### PbS (rock salt): setting the volume per atom by changing the pressure

At which pressure does the volume per atom of PbS (rock salt) reach 24.66 Å³, within 0.10 Å³? Calculations with PBE in GPAW answer this. Only the values 0, 1.5, 3 and 6 GPa can be sampled in the calculations.

The first run, at 0 GPa, gives 27.01 Å³. The value so far is too high. We know that pressure lowers the volume per atom. The next run therefore used 3 GPa. It gave 25.67 Å³. The last two runs, joined by a straight line, point to about 5.3 GPa. At 6 GPa, the nearest available setting, the result is 24.60 Å³. The value is within the tolerance. No further runs are needed. The search took three runs.